The question is at which biaxial strain in the (0001) plane the density of GeBiSbTe4 (R3m) reaches 7.173 g/cm³, within 0.005 g/cm³. I answered it with LDA calculations in CP2K 2026.2. Only -1.5, -1, -0.5 and 0 % are available as settings for the runs.

The first run is at 0 % and gives 7.136 g/cm³. So far the value is too low. The next setting follows from the fact that stretching a crystal usually lowers its density, which points to −1 %. Its result is 7.206 g/cm³. A straight line through the last two runs reaches the target at about −0.53 %. The nearest available setting is −0.5 %, which gives 7.171 g/cm³. That result is within the tolerance of the target, which ends the search.